**Searching over the biaxial strain in the (100) plane for a wanted density in HfSnSe2S2 (P2/m)**

The question is at what biaxial strain in the (100) plane the density of HfSnSe2S2 (P2/m) equals 6.03 g/cm³, give or take 0.01 g/cm³. Each run is a PBE+D3(BJ) calculation in VASP 6.6.1. Keep in mind that runs are restricted to -0.5, 0, +0.5 and +1 %.

The search begins at +0.5 %, with a result of 6.00 g/cm³.

We are too low at the moment. Since stretching a crystal usually lowers its density, 0 % is the sensible next step. It comes out at 6.03 g/cm³.

This meets the target, and we stop.